### Maximum zone-centre phonon frequency without LO shift of SiC (zinc blende) as a function of biaxial strain in the (001) plane

Using non-SCC DFTB in DFTB+, I searched for the biaxial strain in the (001) plane at which SiC (zinc blende) has a maximum zone-centre phonon frequency without LO shift of 890.6 cm⁻¹, within 7.0 cm⁻¹. Only the settings -3, -2, -1 and 0 % are open to calculation here.

The first run, at 0 %, gives 751.0 cm⁻¹.

At the extreme setting used first, the result was too low. I therefore turned to the remaining side and ran -2 %, which gives 850.4 cm⁻¹.

The linear estimate from the last two runs is about -2.8 %. I used -3 %, the nearest setting available, and it gives 892.5 cm⁻¹.

The result meets the target of 890.6 cm⁻¹ within the tolerance, so the search ends after three runs.